My aim was a crystal with a maximum zone-centre phonon frequency without LO shift of 307.78 cm⁻¹, within 20.00 cm⁻¹, chosen from 10 crystals of four elements. I calculated each candidate's maximum zone-centre phonon frequency without LO shift in turn with PBEsol in VASP 6.6.1.

Before choosing, it helps to look at the bulk modulus of the candidates, which earlier calculations have already supplied. The table below gathers them.

```
candidate    structure  bulk modulus (GPa)
In4SbAs2P          R3m               53.34
TiSi2SnO8         Immm              247.99
CaMg2PN         P4/mmm               84.83
Si2GeSnO8         Cmmm              249.91
HfNbNO3           P2_1              231.36
Mg4TiSiO8         P3m1              115.81
AlNiCuIr          Pmmm              218.79
AlGa3In2Sb6       P3m1               48.20
HfTi2TaN4         Pmm2              303.35
HfWCN             P3m1              314.74
```

To pick the next candidate, I leaned on a pattern seen in earlier results for crystals of four elements: where the bulk modulus is higher, the maximum zone-centre phonon frequency without LO shift is mostly higher as well. I began with HfNbNO3 and got 776.76 cm⁻¹. The result is above the target, so I picked AlGa3In2Sb6, whose bulk modulus is lower at 48.20 GPa. It gives 314.72 cm⁻¹. This is the crystal I was looking for, and the search ends after two runs.